At which pressure does the effective electron mass of BiFeO3 (R3c) come to 0.94 mₑ, within 0.04 mₑ? This is determined with LDA+U in VASP. Relaxation of the structures had been carried out beforehand with PBE. No settings other than 0, 5, 10, 15 and 20 GPa were considered in the runs.

Starting at 0 GPa, a value of 3.34 mₑ is obtained.
The first run was made at the extreme setting and gave a value that is too high, so only settings on one side remain. The next run, at 10 GPa, gives 1.33 mₑ.
The last step went the right way but not far enough, so 20 GPa, further on, is tried next. It gives 0.86 mₑ.
Since the target is bracketed by the runs at 10 GPa and 20 GPa, the next run is made at 15 GPa, between the two. It yields 1.05 mₑ.
Neither 15 GPa nor 20 GPa, adjacent among the available settings, gives a result within the tolerance, although the target of 0.94 mₑ lies between them. The closest result, 0.86 mₑ, is obtained for 20 GPa. The target would be reached at about 17.9 GPa on a linear estimate.

The complete sequence of runs is given in the table below.

| pressure (GPa) | electron mass (mₑ) |
|---|---|
| 0 | 3.34 |
| 10 | 1.33 |
| 20 | 0.86 |
| 15 | 1.05 |